Which of the sulfur-doped crystals has the required change in volume per atom

Which of 9 sulfur-doped crystals has a change in volume per atom of 0.432 %, within 0.060 %? To answer this, we calculate the change in volume per atom of one candidate after another with SevenNet-l3i5+D3(BJ) in SevenNet 0.13.0. Earlier calculations provide the distance to the site's neighbours for every candidate. These values are collected below.

```
candidate    crystal structure                                                              defect  mean distance to neighbours (Å)
WMoTeSe3                  P3m1                                           S-doped, cell of 24 atoms                            2.432
BP                       I-4m2  S-doped, +1.6% biaxial strain in the (001) plane, cell of 32 atoms                            2.019
Ca2H2BrCl                 P4mm                                           S-doped, cell of 24 atoms                            2.814
Si2N2O                  Cmc2_1                                           S-doped, cell of 30 atoms                            2.148
Ba2MgP2                   Ibam                                           S-doped, cell of 30 atoms                            2.616
Ga4In3As2P5                 Cm                                           S-doped, cell of 28 atoms                            2.517
AlGaSbP                    R3m                                           S-doped, cell of 28 atoms                            2.472
Cs4ZnCl6                 Im-3m                                           S-doped, cell of 33 atoms                            2.301
FeSe2                     Pnnm                                           S-doped, cell of 24 atoms                            2.312
```

Among sulfur-doped crystals, a larger distance to the site's neighbours has mostly gone together with a smaller change in volume per atom in earlier results. We use this tendency to choose among the candidates.

We begin with S-doped Ba2MgP2, for which the calculation gives -0.202 %. The result falls short of the target. We therefore turn to S-doped AlGaSbP, whose distance to the site's neighbours is smaller at 2.472 Å, and obtain 0.410 %. This crystal is therefore the one sought, and the search ends here.